Target: film height of SbAsTe2S (single layer) equal to 6.910 Å (tolerance 0.010 Å). Varied: biaxial strain in its plane. Method: PBE+D3(BJ), SIESTA. No runs are provided outside the set -1.5, 0, +1.5 and +3 %.

Run 1: 0 %, result 7.011 Å.
Since the result exceeds the target and one run cannot show the trend, +3 % is tried next. Result: 6.815 Å.
A linear estimate based on the last two runs gives +1.5 %. The closest available setting is +1.5 %. It yields 6.913 Å.
This value meets the target within the tolerance, and the search is finished after three runs.

For reference, the complete list of runs follows, ordered by time of execution.

| strain (%) | height (Å) |
|---|---|
| 0 | 7.011 |
| 3 | 6.815 |
| 1.5 | 6.913 |